Which of 11 bismuth-doped crystals has a substitution energy of 3.4 eV, within 0.2 eV? Candidates were calculated one at a time using PBEsol in VASP. Earlier calculations had given the following values of distance to the site's neighbours for the candidates.

<table>
<tr><th>candidate</th><th>crystal structure</th><th>defect</th><th>mean distance to neighbours (Å)</th></tr>
<tr><td>GeSn3O8</td><td>Immm</td><td>Bi-doped, cell of 24 atoms</td><td>2.1663</td></tr>
<tr><td>TiO2</td><td>P4_2/mnm</td><td>Bi-doped, cell of 24 atoms</td><td>2.1787</td></tr>
<tr><td>Cu2Sb</td><td>P4/nmm</td><td>Bi-doped, cell of 24 atoms</td><td>2.8090</td></tr>
<tr><td>ZnS</td><td>P6_3mc</td><td>Bi-doped, cell of 32 atoms</td><td>2.7107</td></tr>
<tr><td>ScTaGe2Te2</td><td>P4mm</td><td>Bi-doped, cell of 24 atoms</td><td>2.9001</td></tr>
<tr><td>Ge2SiN4</td><td>Imma</td><td>Bi-doped, cell of 28 atoms</td><td>2.2075</td></tr>
<tr><td>CdTe</td><td>zinc blende</td><td>Bi-doped, cell of 32 atoms</td><td>2.8128</td></tr>
<tr><td>Cd2HgTe2Se</td><td>P3m1</td><td>Bi-doped, cell of 24 atoms</td><td>2.8262</td></tr>
<tr><td>GeSn2Te4</td><td>P-1</td><td>Bi-doped, cell of 35 atoms</td><td>3.1146</td></tr>
<tr><td>Si5Ge</td><td>C2/m</td><td>Bi-doped, cell of 36 atoms</td><td>2.6537</td></tr>
<tr><td>Si3Ge3N8</td><td>P-6</td><td>Bi-doped, cell of 28 atoms</td><td>2.1355</td></tr>
</table>

The choice was guided by earlier results for bismuth-doped crystals, among which a larger distance to the site's neighbours mostly went with a lower substitution energy. The search started with Bi-doped ScTaGe2Te2, which gave 1.2 eV. Since the value fell short of the target, Bi-doped ZnS was chosen for its smaller distance to the site's neighbours of 2.7107 Å. The result was 3.5 eV. The result met the target of 3.4 eV within the tolerance, so this was the crystal being sought.